Screening crystals of four elements for a given mean nearest-neighbour distance

Among 9 crystals of four elements, we look for a mean nearest-neighbour distance of 2.12 Å within 0.03 Å, calculating one candidate after another with LDA in SIESTA. For every candidate, the mean atomic mass is known beforehand and given below.

```
candidate   structure  mean atomic mass (u)
AlGa3SbAs3       P3m1                 72.83
InSbTe2S          R3m                104.77
TaAlPb2O6      P4/mmm                 71.83
Zn4TeSe2S        P3m1                 72.39
LiAu2Sn2Pb        R3m                140.92
Ca2VSbO6         I4/m                 34.89
InSb2BrO4      P4/mmm                 62.78
TaVMo2O11         R3m                 39.99
WMoTe2S2        P-6m2                 99.85
```

In earlier results for crystals of four elements, the mean atomic mass and the mean nearest-neighbour distance mostly rose together, with a higher mean atomic mass matching a larger mean nearest-neighbour distance. This informs which candidate comes next. The first candidate is TaVMo2O11, and its mean nearest-neighbour distance comes out as 1.77 Å. The result falls short of the target. We move to a higher mean atomic mass and take AlGa3SbAs3 (72.83 u), which yields 2.47 Å. A straight line through the last two results puts the target at a mean atomic mass of about 56.41 u. Of the remaining candidates, InSb2BrO4 comes nearest (62.78 u), and it gives 2.32 Å. The search ends without a match. From the results so far and the rule that guided the search, the wanted crystal should have a mean atomic mass between 39.99 u and 62.78 u, but none of the untried candidates lies in that range. The closest result was that of InSb2BrO4, at 2.32 Å.